The task is to find the strain along [001] under uniaxial stress at which VNiCu (Imm2) has a transverse strain of −0.43 %, within 0.08 %. Calculations with PET-OMat-S, run in UPET, provide the answer. The available runs cover -3, -1.5, +1.5 and +3 % and nothing in between.

At −3 %, the first calculation yields 0.81 %. The value so far is too high. Since a crystal that is stretched in one direction usually shrinks across it, the next setting to try is −1.5 %, which gives 0.40 %. Treating the change between the last two runs as linear, we expect the target near +1.5 %. The run at +1.5 %, the nearest available, gives −0.43 %. With −0.43 % at +1.5 %, the target is reached, after three runs.